**Finding the biaxial strain in the (001) plane that gives ScInN2 (C2/m) a wanted density**

Our aim is to tune the biaxial strain in the (001) plane until the density of ScInN2 (C2/m) equals 6.464 g/cm³ within 0.010 g/cm³, with every step computed using PET-MAD-S 1.6 in UPET. For this question we are restricted to runs at -0.8, 0, +0.8 and +1.6 %.

At 0 %, the initial run gives a value of 6.529 g/cm³.

The result up to this point is too high. It is known that stretching a crystal usually lowers its density, so the setting has to be shifted accordingly, and with +1.6 % the calculation gives 6.398 g/cm³.

Drawing a straight line through the two latest results, we expect the target near +0.79 %. We therefore run at +0.8 %, the closest setting available, and obtain 6.463 g/cm³.

With this result inside the tolerance, the search stops, having taken three runs in total.